The aim is to find the biaxial strain in the (010) plane at which ZrHf2Al (Pmm2) has a volume per atom of 20.83 Å³, to within 0.04 Å³. Each trial setting is calculated with PBE using CP2K 2026.2. Runs are available at -1.6, -0.8, 0, +0.8 and +1.6 % and at no other settings.

The first run, at +0.8 %, gives 21.41 Å³. The value obtained so far is too high. Since stretching a crystal usually gives it more volume, the next run uses 0 %, which gives 21.22 Å³. The linear estimate from the last two runs is about -1.64 %. The nearest setting we can use is -1.6 %, and it gives 20.83 Å³. This is within the tolerance, so the search is complete.

For reference, the runs are listed below in the order in which they were made.

```
strain (%)  volume per atom (Å³)
0.8                        21.41
0                          21.22
-1.6                       20.83
```